# Search among crystals that contain tungsten for a set density of states near the Fermi level

Using VASP with PBE, we calculate the density of states near the Fermi level of 12 crystals that contain tungsten one by one until one comes to 0.28 states/eV per atom, within 0.02 states/eV per atom. The table lists the volume per atom for each candidate, taken from earlier calculations.

```
candidate	volume per atom (Å³)
WCS (C2/m)	12.0
VWN2 (P6_3/mmc)	9.4
K2WCl6 (Fm-3m)	27.7
VWSi4 (C2/m)	13.3
TaW2Si6 (C2/m)	14.0
HfCrWC3 (P3m1)	10.6
WMo7 (P2/m)	15.9
TiWSe5 (I4mm)	38.0
TiWGe (P-62m)	15.9
Nb2V2WMo (C2/m)	16.3
Ni2W (I4/mmm)	12.5
KCuWN2 (P-4m2)	17.2
```

Among crystals that contain tungsten, a larger volume per atom has mostly gone with a higher density of states near the Fermi level in earlier results, and the search uses this as a guide.

The first candidate is Ni2W, and its density of states near the Fermi level comes out as 0.65 states/eV per atom. The result exceeds the target. We move to a smaller volume per atom and take VWN2 (9.4 Å³), which yields 0.28 states/eV per atom. With this, the crystal that was looked for is found.